How the share of Hf replaced by Zr was adjusted to set the Debye temperature of HfN (rock salt)

In this example we wanted to know at which share of Hf replaced by Zr the Debye temperature of HfN (rock salt) reached 488 K, within 8 K. We answered this with PET-OMat-S calculations in UPET 0.3.1. We restricted ourselves to 0, 25, 50, 75 and 100 %, because no calculations could be carried out at any other setting.

We began with a run at 75 %, which gave 559 K.

The result was too high. With only one point we could not know which way to go, so a second run at 25 % followed. It gave 486 K.

The value lay within the tolerance, and the search was complete after two runs.

For reference, interpolation between the runs suggested that exactly 488 K lay at about 26.4 %.